**Matching a target density of states near the Fermi level within crystals of space group Cmmm that contain tungsten**

Among 10 crystals of space group Cmmm that contain tungsten, we look for a density of states near the Fermi level of 0.739 states/eV per atom within 0.020 states/eV per atom, running r2SCAN calculations in VASP 6.6.1 for one candidate at a time. The table shows the volume per atom of every candidate, taken from earlier calculations.

| candidate | volume per atom (Å³) |
|---|---|
| WMoSi4 | 13.41 |
| Ti3TaW4 | 16.41 |
| IrWO4 | 11.14 |
| ReW | 15.25 |
| VWSi4 | 13.05 |
| RuWO4 | 10.89 |
| WSi | 14.31 |
| TiWSi4 | 13.68 |
| HfWSi4 | 14.59 |
| AlWS4 | 19.01 |

Among crystals of space group Cmmm that contain tungsten, a larger volume per atom mostly goes with a higher density of states near the Fermi level, according to earlier results. The search uses this to pick candidates.

1. The search begins with VWSi4. Its density of states near the Fermi level is 0.304 states/eV per atom.
2. Too low. We therefore turn to Ti3TaW4, whose volume per atom is larger at 16.41 Å³, and obtain 1.078 states/eV per atom.
3. The linear estimate through the last two points is a volume per atom of 14.94 Å³. The nearest candidate still open is ReW, with 15.25 Å³. The result is 0.751 states/eV per atom.

This crystal meets the criterion, and the search closes.